Finding the pressure that gives AlN (wurtzite) a chosen volume per atom

In this search, the setting that changes is the pressure, and the goal is a volume per atom of 10.30 Å³ for AlN (wurtzite), within 0.04 Å³. All runs use r2SCAN in the unnamed code. Only the following settings can be computed: 0, 2.1, 15 and 30 GPa.

The first run, at 0 GPa, gives 10.40 Å³.

It is known that pressure lowers the volume per atom. Because the result obtained so far is too high, the next run uses 2.1 GPa, and it yields 10.30 Å³. The value now falls within the accepted range around the target, so the search is complete after two runs.